**Finding the share of Nb replaced by Ba at which Nb (bcc) reaches the wanted lattice parameter a**

Using r2SCAN in the unnamed plane-wave code, we search for the share of Nb replaced by Ba at which the lattice parameter a of Nb (bcc) equals 3.302 Å within 0.004 Å. Calculations can be run at 0, 3.12, 6.25 and 12.5 % and at no other settings.

At 6.25 %, the first run gives 3.344 Å.

Too high. One point gives no direction, so the second run is at 12.5 %, giving 3.373 Å.

The last step moved away from the target. At 3.12 %, on the other side, the result is 3.324 Å.

The change went the right way but not far enough. Moving on to 0 % gives 3.302 Å.

That lies within tolerance of the target of 3.302 Å. The search ends after four runs.